Searching crystals that contain germanium for a target minimum direct gap

I searched 16 crystals that contain germanium for a minimum direct gap of 3.628 eV, allowing 0.100 eV either way, calculating one candidate at a time with PBEsol in GPAW. I took the crystal structures as relaxed with LDA and did not relax them again.

The mean atomic mass of each candidate was already known. I list it below.

\begin{tabular}{lr}
\hline
candidate & mean atomic mass (u) \\
\hline
Zr2GeO6 (Immm) & 39.0 \\
Ge2SiN4 (P2\_1/m) & 32.8 \\
Hf2GeN4 (P2\_1/m) & 69.4 \\
GeSnO3 (Amm2) & 47.9 \\
GeO2 (P3\_221) & 34.9 \\
Mg2TiGeO6 (R3) & 26.5 \\
GeO2 (rutile) & 34.9 \\
LiGe3P3 (Pmc2\_1) & 45.4 \\
Mg2SiGeN4 (Pc) & 25.7 \\
SiGeO4 (P-6m2) & 27.5 \\
Ge4SN4O (Cm) & 39.5 \\
SiGeO4 (Cmmm) & 27.5 \\
ZrHfGe2O6 (P4/mmm) & 51.1 \\
HfGeSn2O8 (Cmm2) & 51.4 \\
KGe3P3 (Pmc2\_1) & 50.0 \\
GeO2 (P6\_222) & 34.9 \\
\hline
\end{tabular}

Among crystals that contain germanium, the earlier calculations mostly pair a higher mean atomic mass with a smaller minimum direct gap. I applied this rule only to crystals that contain germanium when choosing the next candidate.

I calculated LiGe3P3 first. The result was 0.992 eV. Too low. I picked Mg2SiGeN4 next, with a lower mean atomic mass of 25.7 u, and obtained 3.833 eV. The value lies above the target, so I went on to SiGeO4 (P-6m2), whose mean atomic mass is higher (27.5 u). It gave 4.473 eV. Here SiGeO4 (P-6m2) went the wrong way, contrary to the rule of thumb. Clearly more than the mean atomic mass matters, and I went on from there. Since the result was too high, the next candidate needed a higher mean atomic mass. I chose GeO2 (P3_221), with 34.9 u, and got 3.582 eV. Since this result is within the tolerance, I stopped here. This is the crystal the search was for.